**Matching a chosen density within a set of crystals of space group P-6**

The question here is which of 11 crystals of space group P-6 has a density of 4.6 g/cm³, within 0.3 g/cm³. We calculate the density one candidate at a time, with r2SCAN in VASP. The table below lists the mean atomic mass of each candidate, which is already known.

| candidate | mean atomic mass (u) |
|---|---|
| Ca3Ag3SbP2 | 70 |
| LaYH6O6 | 24 |
| TlPd6BBi | 118 |
| Ta2NbN3 | 83 |
| Pd3Pt3Si2Ge | 115 |
| Zr2Pd12Si3Ge | 90 |
| Si3Ge3N8 | 30 |
| Ta2NbP3 | 91 |
| La2Br3Cl3 | 78 |
| Pd4SiGe | 88 |
| Ti3Co3SiGe2 | 55 |

Among crystals of space group P-6, a higher mean atomic mass has mostly gone with a higher density in earlier results, and the search uses this to choose candidates.

The first candidate is Pd3Pt3Si2Ge, and its density comes out at 12.9 g/cm³. The result is above the target. Next is Si3Ge3N8, whose mean atomic mass is lower at 30 u, and it comes out at 4.3 g/cm³. Since the value is within the tolerance, this is the crystal the search was meant to find.